**Searching films that contain silicon for a target work function**

Our task is to find, among 13 films that contain silicon, a crystal with a work function of 4.572 eV, within 0.040 eV. Each candidate is calculated in turn with LDA, using CP2K.

Each candidate's mean nearest-neighbour distance is already available from earlier calculations, and the table below sets these values out.

```
candidate        crystal structure                    film  mean nearest-neighbour distance (Å)
ZrTiSi3Ge(100)                  C2                   4.3 Å                                2.473
Ni3Si2Ge(100)                    –  8 Å, Ge at the surface                                2.270
CaZrSi2(010)                     –  8 Å, Ca at the surface                                2.613
CoNi3Si2(010)               P2_1/m                   7.3 Å                                2.256
SiGe2C(11-20)                 P3m1                   8.8 Å                                2.039
TiCoSi(001)                   Pnma                  10.2 Å                                2.318
MoSi2(110)                  I4/mmm                   4.6 Å                                2.497
Ni2SiGe(010)                P2_1/m                  10.1 Å                                2.245
ZrTiSi2(100)                Pmn2_1                   5.6 Å                                2.464
La2Co2SiSn(100)                  –  8 Å, Sn at the surface                                2.472
VSi2(0001)                  P6_222                   6.3 Å                                2.457
Si2Ge2SnC(010)                Imm2                   5.8 Å                                2.203
NiSi2(111)                fluorite                  12.6 Å                                2.291
```

For films that contain silicon, earlier results suggest that the mean nearest-neighbour distance and the work function tend to move in opposite directions: a larger mean nearest-neighbour distance mostly comes with a smaller work function. This helps us choose among the candidates. The search opens with CaZrSi2(010), whose calculated work function is 3.819 eV. To raise the result, a candidate with a smaller mean nearest-neighbour distance is selected: TiCoSi(001) (2.318 Å), giving 3.834 eV. Since the value is too low, the search turns to a smaller mean nearest-neighbour distance, choosing SiGe2C(11-20) (2.039 Å). It gives 4.594 eV. That falls within the tolerance, so the search ends here with this crystal after three runs.